Calculations with PBEsol in VASP 6.6.1 were used to find the biaxial strain in the (001) plane giving Al3GaAsP3 (Cm) a density of 3.194 g/cm³, within 0.006 g/cm³. Runs were possible only at the following settings: -1, 0, +1 and +2 %.

The run at 0 % came first and gave 3.153 g/cm³.

So far the value had been too low. It is known that stretching a crystal usually lowers its density. On that basis −1 % was chosen next, and it gave 3.191 g/cm³. This was close enough to 3.194 g/cm³, and the search was closed after two runs.